The question addressed here was at which strain along [010] under uniaxial stress the Fermi velocity of TiPtSi2 (Pmmm) would equal 5.20 ×10⁵ m/s to within 0.01 ×10⁵ m/s. It was answered with r2SCAN calculations in VASP. The grid of settings comprised -3, -2, -1 and 0 % only.

At 0 %, the initial calculation yielded 4.93 ×10⁵ m/s.

Since the result from the extreme setting used first was too low, all remaining candidates lay on one side of it. The run with -1 % followed and yielded 4.96 ×10⁵ m/s.

Since the previous step was in the correct direction but too small, a run at -3 %, further along, was carried out. It yielded 5.20 ×10⁵ m/s.

The result met the target of 5.20 ×10⁵ m/s within the tolerance, so no further runs were made.